Which of the crystals that contain magnesium comes closest to a target effective electron mass?

Calculations with GLLB-SC in GPAW, one candidate at a time, are used to find which of 14 crystals that contain magnesium has an effective electron mass of 0.75 mₑ, within 0.02 mₑ. The crystal structures used here had been relaxed beforehand with PBEsol. The table below lists the minimum direct gap for each candidate, taken from earlier calculations.

<table>
<tr><th>candidate</th><th>minimum direct gap (eV)</th></tr>
<tr><td>MgZnSnO4 (Imma)</td><td>3.8</td></tr>
<tr><td>MgGeN2 (P3m1)</td><td>1.3</td></tr>
<tr><td>Mg5Cd3S8 (P-4)</td><td>4.5</td></tr>
<tr><td>MgRh2O4 (spinel)</td><td>2.6</td></tr>
<tr><td>Mg2PBr (P-6m2)</td><td>2.9</td></tr>
<tr><td>MgBeSe2 (P3m1)</td><td>4.6</td></tr>
<tr><td>MgZnTeSe (R3m)</td><td>2.9</td></tr>
<tr><td>MgZn5Te6 (P3m1)</td><td>2.2</td></tr>
<tr><td>MgTa2O6 (P4_2/mnm)</td><td>5.3</td></tr>
<tr><td>MgAl2C2 (P-3m1)</td><td>4.4</td></tr>
<tr><td>Mg5Cd3Se8 (P222)</td><td>3.4</td></tr>
<tr><td>MgZn2SeS2 (P3m1)</td><td>3.3</td></tr>
<tr><td>Mg3CdSeS3 (P3m1)</td><td>4.0</td></tr>
<tr><td>Mg3ZnF8 (Cmmm)</td><td>10.1</td></tr>
</table>

Earlier calculations on crystals that contain magnesium show that the effective electron mass mostly increases with the minimum direct gap. This rule, which we apply only to crystals that contain magnesium, guides the choice.

Starting with MgTa2O6, we find an effective electron mass of 1.96 mₑ.

Too high. We therefore choose MgGeN2, whose minimum direct gap is smaller (1.3 eV), and find 0.19 mₑ.

Drawing a straight line through the last two points, we expect the target near a minimum direct gap of 2.6 eV. The closest remaining candidate is MgRh2O4, at 2.6 eV, which yields 0.76 mₑ.

We have found the crystal we were looking for, which ends the search.